Here the question is at what share of Br replaced by I the lattice parameter a of Li4BrCl3 (R-3m) comes to 3.795 Å within 0.005 Å, and it is answered by MACE-MPA-0 calculations run in MACE 0.3.16. Runs are restricted to 0, 33.3, 66.7 and 100 %.

A value of 3.758 Å is obtained in the first run, at 33.3 %. This is below the target, and since a single run does not show which direction to take, a second run follows at 0 %, giving 3.723 Å. Next, 66.7 % is chosen as the available setting nearest to 69 %, where a straight line through the last two results meets the target. It gives 3.795 Å. The result meets the target of 3.795 Å within the tolerance, which ends the search.